# Which of the films that contain antimony has the wanted surface energy

We search 12 films that contain antimony for one with a surface energy of 1.00 J/m². A deviation of up to 0.02 J/m² is accepted. Each candidate is calculated in turn with PET-OMAD-S+D3(BJ) in UPET. For each candidate, earlier calculations provide the mean nearest-neighbour distance. The table collects these values.

| candidate | crystal structure | film | mean nearest-neighbour distance (Å) |
|---|---|---|---|
| Bi3SbTe4Se2(010) | Cm | 8.6 Å | 2.8024 |
| In3SbAsP(100) | Imm2 | 8.9 Å | 2.6029 |
| Al4SbAsP2(010) | Cm | 8.1 Å | 2.3823 |
| Al6SbAs3P2(10-10) | P31m | 6.0 Å | 2.3811 |
| Al2SbP(11-20) | R3m | 18.5 Å | 2.4157 |
| CdSb(010) | Pbca | 12.2 Å | 2.7535 |
| In5SbAs4(11-20) | R3m | 6.6 Å | 2.6364 |
| Ga2BSbAs2(11-20) | P3m1 | 7.8 Å | 2.2583 |
| Ga4InSb5(11-20) | R3m | 4.4 Å | 2.6199 |
| Ir2SbAsS2(001) | P2_1 | 17.7 Å | 2.3597 |
| Ga5SbAs4(010) | Cm | 8.2 Å | 2.4454 |
| AlGa2Sb3(100) | I-4m2 | 4.4 Å | 2.6057 |

Within films that contain antimony, crystals with a larger mean nearest-neighbour distance mostly show a lower surface energy. This comes from earlier results. It guides which candidate we try.

The first crystal tried is AlGa2Sb3(100). The result is 0.72 J/m².

This is below the target. A smaller mean nearest-neighbour distance should help. Ga5SbAs4(010) has a mean nearest-neighbour distance of 2.4454 Å, and its result is 0.87 J/m².

The last two results define a straight line. That line reaches the target at a mean nearest-neighbour distance of about 2.3065 Å. Of the candidates left, Ga2BSbAs2(11-20) is nearest (2.2583 Å). It yields 1.01 J/m².

This is within the tolerance of the target. This crystal is the one we were looking for.